To determine the share of Cu replaced by Au at which YCu (CsCl type) attains a bulk modulus of 90 GPa, within 1 GPa, a series of PET-OMAD-S calculations was carried out in UPET. Calculations are available only at 0, 33.3, 66.7 and 100 %, so the search is confined to these settings.

Starting at 0 %, the calculation gives 73 GPa. With the first run placed at one end of the range of settings and its result too low, the remaining candidates all lay on one side, and the following run, at 66.7 %, gave 84 GPa. The previous step fell short of the target, so the setting was taken further, to 100 %, where the value is 89 GPa. This is close enough to the target of 90 GPa, and the search ended after three runs.